Sought: a crystal among 10 crystals of space group Pn-3m whose volume per atom is 21.7 Å³, within 1.0 Å³. The volume per atom is obtained with PBE in VASP, for one candidate at a time. Below, the mean atomic mass, already known for every candidate, is listed.

```
candidate  mean atomic mass (u)
BeTl2                       139
Sn2C                         83
Ba2Be                        95
ReBi2                       201
B3P2                         19
Hg2Pb                       203
Bi3As2                      155
SiB2                         17
Nb2H                         62
MoSb2                       113
```

In the earlier results for crystals of space group Pn-3m, the volume per atom was mostly larger for crystals whose mean atomic mass is higher. This trend guided the order in which candidates were examined.

The calculation for the first candidate, B3P2, yields 10.6 Å³.

The last value lies below the target. Moving to a higher mean atomic mass, Nb2H (62 u) is calculated, and 13.7 Å³ is obtained.

A straight line through the last two results puts the target at a mean atomic mass of about 173 u. Of the remaining candidates, Bi3As2 comes closest with 155 u, and it gives 34.5 Å³.

The straight line through the two latest results indicates a mean atomic mass of about 98 u. Among those left, Ba2Be, at 95 u, is nearest. It yields 56.5 Å³.

The result for Ba2Be does not follow the rule of thumb and lies further from the target. Other factors besides the mean atomic mass evidently play a part. The search continues. With the result too high, Sn2C is taken next, as its mean atomic mass of 83 u is lower. It gives 22.1 Å³.

The target 21.7 Å³ is thereby met, so this crystal was taken as the one looked for.